Here the task is to find, among 10 crystals that contain selenium, a crystal whose formation energy is −0.7716 eV/atom, with a tolerance of 0.0200 eV/atom. Each candidate is calculated separately with PBE+D3, running CP2K. The table below lists the mean atomic mass of each candidate, which is already known.

```
candidate    structure  mean atomic mass (u)
GaInSe2          P-6m2                  85.6
NaBiSe2          Fd-3m                  97.5
Zn4Se3S             Cc                  66.3
TeSe5               C2                  87.1
SnSe2        CdI2 type                  92.2
LiInSe2          I-42d                  69.9
Cd3SeS2             C2                  80.1
In6Te4Se3S2         Cm                 100.0
CaSe         rock salt                  59.5
Zn2HgTe2Se       I-4m2                 110.9
```

I rely on a pattern seen earlier for crystals that contain selenium: those with a higher mean atomic mass mostly show a higher formation energy. To begin, I calculate In6Te4Se3S2 and obtain a formation energy of −0.4634 eV/atom. Too high, then. I move to TeSe5, whose mean atomic mass is lower at 87.1 u, and get −0.0286 eV/atom. This goes against the rule of thumb: TeSe5 takes me further from the target. So the mean atomic mass is not the whole story, and I keep going. Since the value lies above the target, I choose a crystal with a lower mean atomic mass. This is Zn4Se3S (66.3 u), which gives −0.7792 eV/atom. That meets the target −0.7716 eV/atom within the tolerance, so the search ends with this crystal.